# Search among crystals that contain titanium for a given longitudinal speed of sound

Which of 14 crystals that contain titanium has a longitudinal speed of sound of 7.1 km/s within 0.2 km/s is determined by MACE-MPA-0 calculations in MACE 0.3.16, one candidate at a time.

Each candidate's mean atomic mass is already available, as listed below.

```json
[
  {"candidate": "ZrTi2Pb3O9", "structure": "Cmm2", "mean atomic mass (u)": 63.50},
  {"candidate": "Ti2VSi4Ge2", "structure": "C222", "mean atomic mass (u)": 44.92},
  {"candidate": "HfTi2N3", "structure": "P2/m", "mean atomic mass (u)": 52.71},
  {"candidate": "TiMoN", "structure": "I-4m2", "mean atomic mass (u)": 52.61},
  {"candidate": "TiCd2SnO6", "structure": "R3", "mean atomic mass (u)": 48.74},
  {"candidate": "TiFe2C", "structure": "Heusler", "mean atomic mass (u)": 42.89},
  {"candidate": "TiSi3C4", "structure": "P-4m2", "mean atomic mass (u)": 22.52},
  {"candidate": "TiNbO4", "structure": "Pnc2", "mean atomic mass (u)": 34.13},
  {"candidate": "TiMo2", "structure": "cubic Laves", "mean atomic mass (u)": 79.92},
  {"candidate": "Ti3VCN3", "structure": "Amm2", "mean atomic mass (u)": 31.07},
  {"candidate": "TiSnPb2O6", "structure": "P4mm", "mean atomic mass (u)": 67.70},
  {"candidate": "Ti3TaNbRu5", "structure": "Pm", "mean atomic mass (u)": 92.28},
  {"candidate": "TiNbO4", "structure": "P-42_1m", "mean atomic mass (u)": 34.13},
  {"candidate": "TiNbCN", "structure": "I-4m2", "mean atomic mass (u)": 41.70}
]
```

The choice is guided by earlier results for crystals that contain titanium: where the mean atomic mass is higher, the longitudinal speed of sound is mostly lower. TiMo2 comes first and gives 6.2 km/s. Too low, so we move to a lower mean atomic mass: TiSnPb2O6, with 67.70 u, gives 3.9 km/s. The result for TiSnPb2O6 runs against the rule of thumb and away from the target, showing that more than the mean atomic mass counts. The search goes on. To raise the result, TiNbO4 (Pnc2) is chosen for its lower mean atomic mass of 34.13 u. It gives 7.1 km/s. This crystal satisfies the target within tolerance and is the one sought.